We have 12 crystals that contain scandium. We want one with a longitudinal speed of sound of 5.77 km/s, give or take 0.20 km/s. Each candidate is calculated separately with MACE-MPA-0 in MACE. Each candidate has a known mean atomic mass. The following table lists them.

| candidate | mean atomic mass (u) |
|---|---|
| Sc2GaIn2N5 (R3m) | 45.9 |
| ScHf3Al2Ga2 (C2/m) | 96.7 |
| ScAl2GaO6 (Cm) | 26.5 |
| RbScPBr (R3m) | 60.3 |
| ScAl3Cd2O8 (R-3m) | 34.2 |
| Sc2TeO6 (R-3) | 34.8 |
| ScGaO3 (R3c) | 32.5 |
| Ca2ScRuO6 (C2/m) | 32.2 |
| ScAl6GaN8 (C2/m) | 24.3 |
| ScVGa2 (Pmmm) | 58.8 |
| YScN2 (I4_1/amd) | 40.5 |
| ScZrAg6 (P-6m2) | 97.9 |

The mean atomic mass is a good guide here. For crystals that contain scandium, earlier results show that a higher mean atomic mass mostly means a lower longitudinal speed of sound. We choose candidates with this in mind.

Our first choice is Ca2ScRuO6. For it we obtain 7.33 km/s. The value lies above the target. The next candidate should have a higher mean atomic mass. ScVGa2 has 58.8 u, and it gives 5.13 km/s. A straight line through the last two results puts the target at a mean atomic mass of about 51.1 u. Of the remaining candidates, Sc2GaIn2N5 comes nearest (45.9 u), and it gives 6.80 km/s. This search ends without finding the wanted crystal. The results so far narrow the mean atomic mass down to a range. The search rule narrows it in the same way. That range runs from 45.9 u to 58.8 u. No untried candidate has a mean atomic mass inside it. The closest we came was ScVGa2, at 5.13 km/s.